Which of 15 antimony-doped crystals that contain germanium has a substitution energy of 0.356 eV, within 0.060 eV? Candidates are calculated one after another with MACE-MPA-0 in MACE. Each candidate's change in volume per atom, taken from earlier calculations, is shown in the following table.

```
candidate    crystal structure                                                             defect  change in volume (%)
SiGe6                       Cm                                         Sb-doped, cell of 28 atoms                  1.63
Si2GeSn                    R3m                                         Sb-doped, cell of 28 atoms                 −0.03
Ti3Co3SiGe2                P-6                                         Sb-doped, cell of 27 atoms                  2.00
ZnGeO3                     R-3                                         Sb-doped, cell of 40 atoms                  2.17
Si2Ge3Sn5                  R3m                                         Sb-doped, cell of 30 atoms                  0.09
GeSn5                       Cm                                         Sb-doped, cell of 24 atoms                  0.18
Ru4Si3Ge                    R3                                         Sb-doped, cell of 32 atoms                  1.91
TaSi3Ge2C2                  Cm                                         Sb-doped, cell of 24 atoms                  3.52
Ge                    P6_3/mmc                                         Sb-doped, cell of 32 atoms                  1.50
Si4Ge                      R3m                                         Sb-doped, cell of 30 atoms                  1.81
Si4Ge3C                    R3m  Sb-doped, +3% biaxial strain in the (111) plane, cell of 32 atoms                  1.78
Si3Ge2Sn                  P3m1                                         Sb-doped, cell of 24 atoms                  0.11
SiGe                      Imm2                                         Sb-doped, cell of 32 atoms                  0.30
WSiGe                     I4mm                                         Sb-doped, cell of 27 atoms                  1.62
Si4GeC3                   Amm2                                         Sb-doped, cell of 32 atoms                  2.10
```

In earlier results for antimony-doped crystals that contain germanium, crystals whose change in volume per atom is larger mostly had a higher substitution energy. The search follows this rule within the family.

The search opens with Sb-doped WSiGe, whose substitution energy comes out as 1.441 eV.

Since the result exceeds the target, Sb-doped Si2Ge3Sn5 follows, its change in volume per atom being smaller at 0.09 %. The result is 0.043 eV.

Joining the two latest results by a straight line points to a change in volume per atom of roughly 0.43 %. Sb-doped SiGe, with 0.30 %, is nearest among those left and yields 0.318 eV.

The search ends here, since this crystal meets the target of 0.356 eV.